The minimum direct gap of ZrHfO4 (P2_1) depends on the biaxial strain in the (001) plane. We seek the setting that gives 3.753 eV, within 0.004 eV, using calculations with PBEsol in CP2K. Calculations are available only at the following settings: -3.6, -2.4, -1.2 and 0 %.

A first calculation at 0 % gives a value of 3.743 eV. The first run was placed at one end of the range of settings, and its result came out too low. Only settings on one side are left to try, so the search moves to -2.4 %, which gives 3.793 eV. Since the target is bracketed by the runs at -2.4 % and 0 %, the next run is at -1.2 %, between the two. It gives 3.754 eV. This agrees with the target within the tolerance, and the search concludes. Interpolated between the runs, the setting for exactly 3.753 eV is about -1.09 %.